Which of 12 crystals of space group C2/m has a band gap of 4.528 eV, within 0.200 eV, is examined here with PBE0@PBE in GPAW 26.7.0, the band gap being calculated for one candidate at a time. The crystal structures had previously been relaxed with PBE.

Each candidate's mean atomic mass, already known, is given in the table below.

```
candidate  mean atomic mass (u)
Ba2LaNbO6                  60.2
Na2ZnGeO4                  31.0
GePbI4                    131.2
Hf2In2O7                   63.5
Zn2As2O7                   35.7
Cd2SeSO8                   38.7
Li2AlGaO4                  21.8
BiS2                       91.0
AlGaSe3                    66.7
LiPS3                      26.8
Pb6S5O                    118.3
Y2InN3                     55.8
```

Among crystals of space group C2/m, a higher mean atomic mass has been found in earlier results to go mostly with a smaller band gap, and the selection was guided accordingly.

The first crystal examined is BiS2, and its band gap is 2.404 eV. The result lies below the target. Accordingly, Cd2SeSO8, whose mean atomic mass of 38.7 u is lower, is calculated next and gives 4.551 eV. This crystal is therefore the one that was sought, and the search was concluded after two runs.